# SrAg2Si2 (I4/mmm): lattice parameter c as a function of pressure

A search was made for the pressure that brought the lattice parameter c of SrAg2Si2 (I4/mmm) to 10.34 Å, within 0.01 Å, using calculations with MACE-MPA-0 in MACE. No settings other than 0, 1, 2, 3 and 4 GPa could be used for the runs.

The first run, at 2 GPa, gave 10.26 Å. The current value was too low, and because pressure usually shortens the lattice parameters, the search turned to the side this implied. At 0 GPa the result was 10.34 Å. This met the target of 10.34 Å within the tolerance, and no further runs were made.